MgZn3O4 (P3m1): finding the biaxial strain in the (0001) plane that gives a chosen in-plane stress

Goal: find the biaxial strain in the (0001) plane at which MgZn3O4 (P3m1) has an in-plane stress of -4.596 GPa (±0.400 GPa). All runs used PBEsol in VASP 6.6.1. Runs are only available at -2, -1, +1 and +2 %.

I started at +2 % and got 3.934 GPa. So far the result is too high. Because more stretching needs more tensile stress, the setting moves to +1 %, which gives 2.067 GPa. A linear estimate from the last two runs points to about -2.6 %, so I ran the nearest setting, -2 %: -4.435 GPa. Close enough to -4.596 GPa, so that ends the search after three runs.